Screening films that contain gallium for a target ionisation energy

Question: which of 12 films that contain gallium has an ionisation energy of 6.63 eV, within 0.10 eV? The ionisation energy is calculated for one candidate at a time with HSE06@PBE in GPAW. Structures: relaxed with PBEsol before these calculations. Band gap of each candidate, from earlier calculations:

| candidate | crystal structure | film | band gap (eV) |
|---|---|---|---|
| Ga2O3(100) | – | 12 Å, Ga at the surface | 3.97 |
| TaGaO4(110) | I4_1/amd | 6.8 Å | 4.80 |
| AlGaIn2P4(010) | Cm | 8.0 Å | 2.40 |
| Ga5SbAs4(010) | Cm | 8.1 Å | 1.50 |
| GaIn3As2P2(010) | Cm | 6.2 Å | 1.01 |
| Al2GaN3(11-20) | P3m1 | 9.4 Å | 3.51 |
| GaSb(10-10) | wurtzite | 11.2 Å | 0.91 |
| GaP(10-10) | wurtzite | 13.3 Å | 2.01 |
| Al2GaP3(010) | – | 12 Å, P at the surface | 1.96 |
| AlGaInP3(11-20) | P3m1 | 7.9 Å | 2.01 |
| Al3Ga2P4N(010) | Cm | 7.4 Å | 2.26 |
| Al5GaN6(10-10) | – | 9 Å, Al at the surface | 4.11 |

Guide for the search: in films that contain gallium, earlier results pair a larger band gap mostly with a higher ionisation energy. For AlGaInP3(11-20), calculated first, the result is 5.89 eV. Since the value is below the target, AlGaIn2P4(010) follows, with its larger band gap of 2.40 eV. It gives 5.92 eV. Being below the target, this result points to a crystal with a larger band gap. Ga2O3(100), whose band gap is 3.97 eV, gives 8.39 eV. The result is too high. The next candidate is Al2GaN3(11-20), with a smaller band gap of 3.51 eV. It gives 6.59 eV. That matches the target within tolerance. The search ends with this crystal.